## Choice of strain along [001] under uniaxial stress to reach a specified transverse strain for SnPb2S3 (I4/mmm)

The aim is to find the strain along [001] under uniaxial stress at which the transverse strain of SnPb2S3 (I4/mmm) reaches -0.15 %, to within 0.01 %. This is answered with AM05+SOC calculations in VASP. The available runs are restricted to -1.5, -0.75, +0.75 and +1.5 %.

At +0.75 %, the starting point, the result is -0.08 %.

The value so far is too high. Since a crystal that is stretched in one direction usually shrinks across it, the next setting lies on the side this indicates, and +1.5 % gives -0.15 %. With this the target of -0.15 % is met to within tolerance, and no further runs are needed.